Searching among crystals of four elements for a crystal with a chosen Debye temperature

This search looks among 11 crystals of four elements for a Debye temperature of 632 K within 10 K. Each candidate is calculated in turn with PET-OMat-S in UPET 0.3.1.

Listed here is mean nearest-neighbour distance for the candidates, as found in earlier calculations.

```
candidate    structure  mean nearest-neighbour distance (Å)
TiAlCoRh          Pmmm                               2.5765
MnCo2Ni4Pd       P-4m2                               2.5149
CoNi2PdPt           Pm                               2.5577
CaYFe2O5        P4/mmm                               2.1091
Al2GaIn2Sb5         Cm                               2.7304
HfTi2W3N6         P3m1                               2.1791
Al3Ga3As5P        P3m1                               2.4575
YScAl2N4            Pm                               1.9672
Al2Ga3InN6        P31m                               1.9472
Fe3Co3Pb2C2      P-4m2                               2.1102
Al8Ag3Au4Pt         P1                               2.6062
```

For crystals of four elements, earlier results indicate that Debye temperature mostly falls where mean nearest-neighbour distance is larger. The search uses this to pick candidates.

The first candidate is MnCo2Ni4Pd, with a Debye temperature of 434 K. Since the result is too low, Fe3Co3Pb2C2 is chosen next for its smaller mean nearest-neighbour distance of 2.1102 Å, and it gives 352 K. The result for Fe3Co3Pb2C2 moved away from the target, against the rule of thumb, so mean nearest-neighbour distance is not all that counts. The search goes on. Since the result is too low, Al2Ga3InN6 is chosen next for its smaller mean nearest-neighbour distance of 1.9472 Å, and it gives 635 K. This crystal is the one that was looked for, and the search ends here.